This search looks among 11 crystals that contain carbon for one whose bulk modulus is 165.3 GPa within 4.0 GPa, calculating candidates one by one with PET-OMat-S+D3(BJ) in UPET.

For each candidate, the mean nearest-neighbour distance has already been calculated, and these values are collected in the following table.

| candidate | mean nearest-neighbour distance (Å) |
|---|---|
| TiSi8SnC10 (R3m) | 1.90 |
| Hf2CN4 (P-3m1) | 1.72 |
| Si2GeSn3C4 (P1) | 2.04 |
| Ga4SeC2S (I-4) | 2.10 |
| Si3SnC4 (P3m1) | 1.90 |
| TiC (zinc blende) | 2.03 |
| LiGaC (half-Heusler) | 2.13 |
| Si7SnC8 (R3m) | 1.89 |
| In4SeC2S (I-4) | 2.30 |
| ZrC (zinc blende) | 2.19 |
| NbInC2 (P6_3mc) | 2.06 |

For crystals that contain carbon, earlier results indicate that the bulk modulus is mostly lower where the mean nearest-neighbour distance is larger, and the search made use of this. We begin with ZrC, which gives 140.9 GPa. The value falls short of the target, so the next candidate has a smaller mean nearest-neighbour distance. This is Ga4SeC2S, with 2.10 Å, and it gives 101.7 GPa. The result for Ga4SeC2S runs against the rule of thumb and away from the target, indicating that the mean nearest-neighbour distance does not fully determine it. The search proceeds. Since the result lies below the target, we turn to a crystal with a smaller mean nearest-neighbour distance, namely Si7SnC8 (1.89 Å), which yields 200.4 GPa. The value exceeds the target, so the next candidate has a larger mean nearest-neighbour distance. This is TiC, with 2.03 Å, and it gives 165.0 GPa. This crystal therefore meets the target of 165.3 GPa, which completes the search after four runs.